For Na3SbSe4 (I-43m), I searched for the thickness of a film with (001) faces that gives an electron affinity of 4.439 eV within 0.010 eV, using calculations with PBE in VASP. The crystal structures used here had already been relaxed with PBEsol. Only 7.4, 11.1, 14.8 and 18.5 Å could be used as settings in my runs.

The first calculation was at 18.5 Å, and the result was 4.521 eV. I began with the extreme setting, but the value it gave was too high. All remaining settings lay on one side of it. With 11.1 Å I obtained 4.434 eV. The result is within the tolerance, which ended the search after two runs.